**Search over share of Se replaced by S for a chosen mean nearest-neighbour distance of Sc2Ge2Se5 (P-3m1)**

Question: at which share of Se replaced by S does the mean nearest-neighbour distance of Sc2Ge2Se5 (P-3m1) reach 2.6580 Å, within 0.0060 Å? I answer it with rVV10 calculations in the unnamed code. Runs are possible at 0, 40, 60, 80 and 100 % only, so I have to work with those points.

Starting point: 100 %, giving 2.6292 Å. With the first run at an end of the range and its value too low, only settings on one side remain. I tried 60 % and got 2.6763 Å.

A straight line through the last two runs reaches the target at about 76 %. The nearest available setting is 80 %, which gives 2.6611 Å. Done: 80 % gives 2.6611 Å, close enough to 2.6580 Å. Total: three runs.

I list the runs above again in the table, in the order in which they were made.

| share replaced (%) | mean nearest-neighbour distance (Å) |
|---|---|
| 100 | 2.6292 |
| 60 | 2.6763 |
| 80 | 2.6611 |